At which biaxial strain in the (110) plane does the minimum direct gap of GaP (zinc blende) reach 1.517 eV, within 0.010 eV? I answer this with PBE calculations in CP2K. Runs are available at -0.5, 0, +0.5 and +1 % and at no other setting.

I start at 0 % and get 1.469 eV. This is too low, and one run does not tell me which way to go. So I make a second run at +0.5 %, which gives 1.376 eV.

The result moved the wrong way, so I turn around and run at -0.5 %. I get 1.512 eV. That is close enough to 1.517 eV, and the search ends.